Search over biaxial strain in the (0001) plane for a chosen density of Ga2InBi3 (P3m1)

Aim of these runs: find the biaxial strain in the (0001) plane at which the density of Ga2InBi3 (P3m1) comes to 6.896 g/cm³ within 0.010 g/cm³. Method: SevenNet-l3i5, program: SevenNet. My calculations are restricted to -1.6, -0.8, 0, +0.8 and +1.6 %, so the answer has to come from those runs.

Run 1, at 0 %, gives 6.844 g/cm³.

Stretching a crystal usually lowers its density. With the current value too low, that points me to -0.8 %, and the run there gives 6.899 g/cm³.

That is within the tolerance, so I stop here after two runs.

Interpolated between the runs, the value would be exactly 6.896 g/cm³ at roughly -0.756 %.